For SiH5CBrN2Cl2 (Pmm2), the band gap depends on the pressure. This search finds the pressure that gives a band gap of 1.16 eV, within 0.02 eV. The calculations are done with r2SCAN in Quantum ESPRESSO. The crystal structures were relaxed beforehand with rev-vdW-DF2. Only the settings 0, 0.5, 1, 1.5 and 2 GPa are available for runs.

The first run is at 1 GPa. It gives 1.25 eV. The value is too high. One run is not enough to know which way to go. A second run at 1.5 GPa provides this. It gives 1.16 eV. The result matches the target of 1.16 eV within the tolerance. No further runs are needed.